### Search over strain along [111] under uniaxial stress for the target volume per atom of WO3 (ReO3 type)

This entry tracks a search for the strain along [111] under uniaxial stress that brings the volume per atom of WO3 (ReO3 type) to 13.848 Å³, within 0.008 Å³, using PBEsol calculations in VASP. Calculations are available only at the following settings: -2.4, -1.2, 0, +1.2 and +2.4 %.

At 0 %, the starting point, the result is 13.807 Å³.

The value so far is too low. Since stretching a crystal usually gives it more volume, the next setting to try is +1.2 %, which gives 13.848 Å³.

This is within the tolerance of the target, so the search stops here after two runs.